Screening of crystals of space group Cmmm that contain vanadium by mean nearest-neighbour distance

Target for this search: a mean nearest-neighbour distance of 2.6818 Å, within 0.0300 Å, among 13 crystals of space group Cmmm that contain vanadium. The candidates are calculated one by one with PBE in VASP. The mean atomic mass is already known for every candidate and is listed below.

| candidate | mean atomic mass (u) |
|---|---|
| TaNb2VS8 | 56 |
| TiV | 49 |
| TiVSi2 | 39 |
| NbV | 72 |
| TiVGe2 | 61 |
| VRuO4 | 36 |
| HfVO4 | 49 |
| VCrS4 | 39 |
| VNi3Si8 | 38 |
| V2InB2 | 48 |
| Zr3VN4 | 48 |
| TaV2MoO8 | 42 |
| TaV4FeO12 | 35 |

The choice is guided by a trend seen in earlier results for crystals of space group Cmmm that contain vanadium: where the mean atomic mass is higher, the mean nearest-neighbour distance is mostly larger as well. The first calculation, for VNi3Si8, yielded 2.3610 Å. The value lies below the target. The next calculation was for TiV, which has a higher mean atomic mass (49 u), and the result was 2.6982 Å. This identifies the crystal in question, and no further candidates were examined.